## Target lattice parameter c of SnPb4S5 (I4/mmm) and the corresponding pressure

The question is at which pressure the lattice parameter c of SnPb4S5 (I4/mmm) comes to 29.5466 Å, within 0.0600 Å. It was answered by calculations with PBE using the unnamed code. Only the values 0, 2, 4 and 8 GPa can be sampled in the calculations.

A first run was made at 8 GPa and gave 28.7232 Å. The result up to this point was too low. This, together with the fact that pressure usually shortens the lattice parameters, led to 4 GPa being calculated next, and 29.2321 Å was obtained. A straight line through the last two runs reaches the target at about 1.5 GPa. The nearest available setting, 2 GPa, gave 29.5445 Å. This lies within the tolerance, and the search was ended after three runs.